This section identifies which of 9 sheets that contain gallium has an ionisation energy of 5.28 eV, within 0.03 eV. We calculated candidates one by one with PBE in the unnamed code. The candidates and their band gap, taken from earlier calculations, are given below.

| candidate | band gap (eV) |
|---|---|
| GaSbTe2Se | 0.698 |
| GaTe | 1.431 |
| AlGaSeS | 2.194 |
| GaIn3Te2SeS | 1.273 |
| Al7GaTe2Se2S4 | 1.480 |
| Ga4SeS5 | 2.134 |
| GaCl3 | 3.878 |
| Ga2In2Te2SeS | 1.227 |
| GaBiTe2Se | 0.992 |

We guided the choice by a trend seen in earlier results for sheets that contain gallium. Those with a larger band gap mostly show a higher ionisation energy.

The first calculation, for AlGaSeS, gives 6.02 eV. To lower the result, we chose GaTe, whose band gap is smaller (1.431 eV). This gives 5.29 eV. The search ends with GaTe, which gives 5.29 eV, after two runs.